For Ti (hcp), the pressure that gives a lattice parameter a of 2.8464 Å within 0.0050 Å is determined with MEAM, using LAMMPS 22 Jul 2025. The available settings are limited to 0, 4, 8, 12 and 16 GPa.

At 0 GPa, a value of 2.9453 Å is obtained in the first run. Because pressure usually shortens the lattice parameters, and the value so far is too high, the search was moved to 8 GPa. A value of 2.8812 Å was found. A straight line through the last two runs reaches the target at about 12.3 GPa. The nearest available setting, 12 GPa, gives 2.8548 Å. The change was in the right direction but too small. A further step to 16 GPa is made and gives 2.8310 Å. Between the adjacent settings 12 GPa and 16 GPa the result passes 2.8464 Å, but neither run is within the tolerance. The search therefore ends with no setting found. 2.8548 Å, for 12 GPa, is the closest value, and a straight line between the two results reaches 2.8464 Å at about 13.4 GPa.